The task is to find, among 16 crystals of space group P-3m1, a crystal with a formation energy of -1.43 eV/atom within 0.09 eV/atom. We use r2SCAN in VASP 6.6.1 and treat the candidates one by one. For each candidate, the mean nearest-neighbour distance is already known from previous calculations. The table collects these values.

```
candidate   mean nearest-neighbour distance (Å)
Ba2NF                                     2.765
WMo3N4                                    2.162
Fe3Co2Ni                                  2.448
SrZn2N2                                   2.234
YBiO3                                     2.331
SrCa2Sb2                                  3.194
La3Zn2Ag                                  3.233
LaYAu2O4                                  2.100
Al3AsP2                                   2.532
Sc9In2SnB3                                2.529
ScAl2BiO6                                 1.936
In6Au2Sn                                  2.867
CsAu3Se2                                  2.681
Cd2SnTe2Se                                2.991
HfNbAlN3                                  2.125
TaNbC2                                    2.140
```

The choice of candidates draws on earlier results for crystals of space group P-3m1: within this group, a higher formation energy mostly accompanies a larger mean nearest-neighbour distance.

We begin with Fe3Co2Ni, which gives -0.13 eV/atom.

The value lies above the target. We therefore choose ScAl2BiO6, with a smaller mean nearest-neighbour distance of 1.936 Å, and obtain -2.83 eV/atom.

Drawing a straight line through the two latest results, we expect the target at a mean nearest-neighbour distance of roughly 2.201 Å. SrZn2N2, with 2.234 Å, lies nearest among the rest. It yields -0.46 eV/atom.

A linear estimate from the last two results places the target near a mean nearest-neighbour distance of 2.112 Å. We take LaYAu2O4, the closest of those left at 2.100 Å, and obtain -2.43 eV/atom.

From a linear estimate through the last two points, the target requires a mean nearest-neighbour distance near 2.168 Å. The nearest remaining candidate is WMo3N4, at 2.162 Å, which gives -0.45 eV/atom.

Since the result exceeds the target, the next candidate has a smaller mean nearest-neighbour distance. We take HfNbAlN3 (2.125 Å) and find -1.45 eV/atom.

The result meets the target of -1.43 eV/atom, so this crystal is the one sought.